## Finding the biaxial strain in the (010) plane that gives FeNi2Pt (P2/m) the wanted density

The task here is to find the biaxial strain in the (010) plane at which FeNi2Pt (P2/m) has a density of 12.01 g/cm³, allowing 0.01 g/cm³ either way. The calculations use MACE-MPA-0 in MACE. The settings at which I am able to carry out runs are 0, +0.75, +1.5 and +2.25 %.

At 0 % the calculation gives 12.16 g/cm³. My result is too high at this point. Since stretching a crystal usually lowers its density, the next setting should be +1.5 %. It gives 12.01 g/cm³. This is within the tolerance, so the search ends here.